We look for a crystal with a density of states near the Fermi level of 0.8 states/eV per atom, allowing 0.1 states/eV per atom. There are 12 candidates, all films that contain hafnium. The calculations use PBE in GPAW 26.7.0, one candidate at a time. Earlier calculations provide the mean nearest-neighbour distance. The table shows it for each candidate.

| candidate | crystal structure | film | mean nearest-neighbour distance (Å) |
|---|---|---|---|
| Hf2Ta4V3C9(001) | – | 14 Å, Hf at the surface | 2.14 |
| HfWO4(100) | I-4m2 | 6.0 Å | 1.91 |
| HfTiC2(001) | – | 9 Å, Hf at the surface | 2.15 |
| Hf2TaNbC4(010) | C2/m | 4.8 Å | 2.19 |
| HfSi2(100) | Fddd | 5.1 Å | 2.52 |
| Hf3Sb(0001) | P6_3/mmc | 7.7 Å | 3.06 |
| HfC(001) | rock salt | 14.0 Å | 2.28 |
| HfMoP2(010) | Imm2 | 5.1 Å | 2.45 |
| HfTiSi2(010) | Pmc2_1 | 15.4 Å | 2.53 |
| HfNi(001) | – | 10 Å, Hf at the surface | 2.59 |
| Hf2Ga(101) | I4/mcm | 4.2 Å | 2.80 |
| Hf2TiN3(001) | I4/mmm | 13.5 Å | 2.17 |

For films that contain hafnium, those with a larger mean nearest-neighbour distance mostly have a higher density of states near the Fermi level. This guides the choice.

The calculation for HfSi2(100) comes first. It gives a density of states near the Fermi level of 0.4 states/eV per atom.

Too low. Next is Hf3Sb(0001), whose mean nearest-neighbour distance is larger (3.06 Å). The result is 1.1 states/eV per atom.

A linear estimate from the last two results gives a mean nearest-neighbour distance of about 2.83 Å. The closest remaining candidate is Hf2Ga(101) (2.80 Å). Its result is 1.3 states/eV per atom.

The result for Hf2Ga(101) moved away from the target. This goes against the rule of thumb. So the mean nearest-neighbour distance is not all that counts. The search goes on. Since the value lies above the target, the search picks HfTiSi2(010), whose mean nearest-neighbour distance of 2.53 Å is smaller. It gives 0.6 states/eV per atom.

Draw a straight line through the last two results. It meets the target at a mean nearest-neighbour distance of about 2.61 Å. So we try HfNi(001), whose mean nearest-neighbour distance is 2.59 Å. It gives 0.8 states/eV per atom.

This is the crystal we were looking for.